For TaNbAs2 (Imm2), I want the biaxial strain in the (001) plane that puts the density at 10.109 g/cm³, within 0.010 g/cm³. The runs use r2SCAN in VASP. I can give results for -1, -0.5, 0, +0.5 and +1 % only, since these are the settings at which runs are possible.

Starting at 0 %, I get 10.059 g/cm³.

Because stretching a crystal usually lowers its density and the current value is too low, the next setting to try is -0.5 %. It gives 10.110 g/cm³.

This falls within the tolerance, so I ended the search.